## Search over pressure for the wanted lattice parameter a of ZrHfV2Si4 (Pmm2)

This part of the work searches over pressure for ZrHfV2Si4 (Pmm2) until its lattice parameter a matches 3.515 Å to within 0.002 Å, using r2SCAN calculations in GPAW. For now, the set of settings we can run is limited to 0, 2.5, 5 and 10 GPa.

Starting from 0 GPa, we get 3.558 Å. Our current value is too high, and pressure usually shortens the lattice parameters. That tells us which side to search, so the next setting was 2.5 GPa, giving 3.546 Å. Drawing a straight line through the last two results puts the target near 9.0 GPa. We ran the closest available setting, 10 GPa, and got 3.515 Å. This is close enough to the target of 3.515 Å, and we stop after three runs.